## Biaxial strain in the (0001) plane as a control on the band gap of LiNbO2 (P6_3/mmc)

We sought the biaxial strain in the (0001) plane at which the band gap of LiNbO2 (P6_3/mmc) reached 2.488 eV to within 0.010 eV, using HSE06@PBE calculations in GPAW 26.7.0. The structures had been relaxed beforehand with PBEsol. The search was limited to the settings for which runs were possible, namely -1.5, -0.75, 0, +0.75 and +1.5 %.

The first run, at -1.5 %, gave 2.542 eV.

Because the first run, at an extreme setting, already gave a value that was too high, the search could only move in one direction. -0.75 % came next and gave 2.489 eV. That result lay close enough to the target of 2.488 eV, so no further runs were made.